# Search over isotropic strain for the target energy above the undeformed crystal of SnO2 (rutile)

This entry tracks a search for the isotropic strain that brings the energy above the undeformed crystal of SnO2 (rutile) to 8 meV/atom, within 3 meV/atom, using PBE calculations in the unnamed plane-wave code. Bear in mind that we can only look at -3, -2.4, -1.8, -1.2 and -0.6 %, since those are the settings for which runs can be done here.

The first run, at -1.8 %, gives 22 meV/atom.

The value so far is too high. Since the energy rises as the crystal is deformed further, the next setting to try is -1.2 %, which gives 9 meV/atom.

This is within the tolerance of the target, so the search stops here after two runs.